The minimum direct gap of CaSO4 (Cmcm) is to reach 6.537 eV within 0.008 eV. The thickness of a film with (001) faces needed is found by calculations with LDA in SIESTA. Runs are possible only at 3.5, 7, 10.5 and 14 Å.

Run 1 at 10.5 Å: 6.519 eV. Too low. One run does not show which way to go, so a second run at 14 Å: 6.539 eV. That matches 6.537 eV within tolerance, and the search stops here, after two runs.